Calculations with PBEsol in GPAW 26.7.0 determine the effective hole mass of 11 crystals of space group P2/m, one at a time, until one comes to 0.6 mₑ, within 0.1 mₑ. Earlier calculations give the minimum direct gap for every candidate, as listed below.

| candidate | minimum direct gap (eV) |
|---|---|
| BaSrAs4O12 | 3.5 |
| RbYMg4As4 | 0.9 |
| CaLuScTe2Se2 | 0.5 |
| KSc2AgS4 | 1.2 |
| CaScBiTe2Se2 | 0.8 |
| KSc2AgSe4 | 0.9 |
| YAl2InN4 | 1.5 |
| Mg4GeSnO8 | 3.1 |
| KSc2AgTe4 | 0.4 |
| BaSrNb4O12 | 3.7 |
| NaLaMg4As4 | 0.8 |

Among crystals of space group P2/m, a larger minimum direct gap has mostly gone with a larger effective hole mass in earlier results. The search uses this to pick the next candidate. The search starts with Mg4GeSnO8, which gives 1.7 mₑ. With the value too high, the next candidate is KSc2AgS4, with a smaller minimum direct gap (1.2 eV). It yields 0.4 mₑ. By a straight line through the two latest results, the target lies near a minimum direct gap of 1.5 eV. The nearest remaining candidate is YAl2InN4, with 1.5 eV, which gives 0.6 mₑ. This is the crystal that was looked for, and the search ends.